The search covers 13 crystals that contain aluminium, and ends when a candidate with a minimum direct gap of 4.372 eV, within 0.100 eV, is found. Each PBE calculation is done in Elk 10.4.9. Before these calculations, the structures had been relaxed using LDA. Each candidate's mean atomic mass is available beforehand and is given in the table.

```
candidate	structure	mean atomic mass (u)
Al3As2P	P3m1	44
Al4AsP3	Amm2	34
Al3AsP2	Imm2	36
AlP	zinc blende	29
AlBAs2	R3m	47
Al6As5P	P3m1	47
AlGaSbAs	P3m1	73
GaAlP2	P3m1	40
Al3InN4	Pm-3m	31
Al6SbAs5	P3m1	55
AlP	wurtzite	29
AlN	wurtzite	20
TaAlO4	P-4m2	45
```

Among crystals that contain aluminium, a higher mean atomic mass has mostly gone with a smaller minimum direct gap in earlier results. The search uses this to pick the next candidate. The first candidate is Al6As5P, with a minimum direct gap of 2.108 eV. As the result is too low, the search moves to a lower mean atomic mass, choosing AlP (zinc blende) (29 u). This gives 3.377 eV. Since this lies below the target, the next candidate is AlN, with a lower mean atomic mass of 20 u. It gives 4.368 eV. This crystal is therefore the one that was looked for, and no further candidates need checking.